# Finding the biaxial strain in the (0001) plane at which IrTe2 (CdI2 type) reaches a target Fermi velocity

This section seeks the biaxial strain in the (0001) plane that brings the Fermi velocity of IrTe2 (CdI2 type) to 5.76 ×10⁵ m/s, within 0.02 ×10⁵ m/s. The calculations are done with LDA in ABINIT 10.8.3. Prior to the calculations reported here, each structure was relaxed with PBE+D3(BJ). Within this work, runs are possible at 0, +1, +2 and +3 % and at no other settings.

With 0 % as the first setting, the result is 5.94 ×10⁵ m/s.

A value that is too high at an end of the range leaves just one direction to go. So the search moves to +1 %. This run gives 5.77 ×10⁵ m/s. The tolerance is satisfied at this point, which concludes the search.